Target: a mean nearest-neighbour distance of 2.359 Å for Zn3P2 (P4_2/nmc), within 0.002 Å. To get there, the biaxial strain in the (100) plane is changed and each run is calculated in VASP 6.6.1 with PBEsol. The available settings are -3, 0, +1.5 and +3 %, and no others can be run.

First run at 0 %: 2.342 Å.

Current value too low. As stretching a crystal usually moves its atoms apart, +3 % is the setting to try now. It gives 2.360 Å. That meets the target: +3 %, with 2.360 Å, after two runs.